Using SIESTA with BLYP, we screen 11 crystals that contain sulfur one by one for a mean nearest-neighbour distance of 2.1737 Å within 0.0200 Å.

Each candidate's mean atomic mass is available beforehand:

| candidate | structure | mean atomic mass (u) |
|---|---|---|
| CdS | rock salt | 72.23 |
| MgCdS2 | P3m1 | 50.21 |
| VAu2CS | P-6m2 | 97.79 |
| ZnPbSeS | R3m | 95.90 |
| ZnSO4 | Pnma | 26.91 |
| Zn4S3O | P-43m | 46.71 |
| Zn2SO | P-4m2 | 44.70 |
| Hf4SeS7 | R3m | 84.78 |
| ZrHfSi2S2 | Imma | 65.00 |
| Be4CdS5 | R3m | 30.88 |
| Zr4SeS7 | R3m | 55.69 |

Earlier results for crystals that contain sulfur show that a higher mean atomic mass mostly goes with a larger mean nearest-neighbour distance, which guides the choice.

The calculation begins with ZrHfSi2S2 and yields 2.6547 Å.

The value is too high. Be4CdS5, with a lower mean atomic mass (30.88 u), gives 2.1594 Å.

This is the crystal sought, found after two runs.